This search looks for the pressure at which the mean nearest-neighbour distance of Sn6As3I2Cl (C2/m) comes to 3.0024 Å, to within 0.0020 Å. PBE calculations, run in the unnamed plane-wave code. The grid of settings is fixed at 0, 0.5, 1 and 1.5 GPa, so every run has to use one of these.

First run at 0 GPa gives 3.0257 Å. Current result: too high. Because pressure usually brings the atoms closer together, 1 GPa is the setting to try next. The run gives 3.0018 Å. At 1 GPa the result, 3.0018 Å, meets the target of 3.0024 Å. Interpolated setting for exactly 3.0024 Å: about 0.975 GPa.